### Screening crystals that contain arsenic by band gap

The question here is which of 13 crystals that contain arsenic has a band gap of 1.239 eV, within 0.060 eV. We calculate the band gap one candidate at a time, with AM05 in Quantum ESPRESSO 7.5. Structure relaxation was done in an earlier step, using PBE.

For every candidate the mean atomic mass is known in advance, as shown here.

```
candidate           mean atomic mass (u)
Al4AsP3 (P-43m)                     34.5
Al4AsN3 (P-43m)                     28.1
Al2InAs2P (Imm2)                    58.3
InAs (zinc blende)                  94.9
Li2BiAsO6 (R3)                      39.4
Ga4As3P (R3m)                       66.8
AlGaIn8As4P6 (P1)                   75.0
Al2AsP (P-4m2)                      40.0
La2Be3AsP3 (P-6m2)                  52.5
Al2GaAs2P (Cm)                      50.8
AlInAs2 (P-4m2)                     72.9
In4As3P (Cm)                        89.4
CoRhBiAs (P3m1)                    111.4
```

The search draws on a trend seen in earlier results for crystals that contain arsenic: a higher mean atomic mass mostly comes with a smaller band gap.

1. Our first calculation is for AlGaIn8As4P6, with a result of 0.199 eV.
2. Too low, so we pick a candidate with a lower mean atomic mass. Al4AsP3 has 34.5 u and gives 1.234 eV.

So Al4AsP3 is the crystal we were looking for, with a value of 1.234 eV, found in two runs.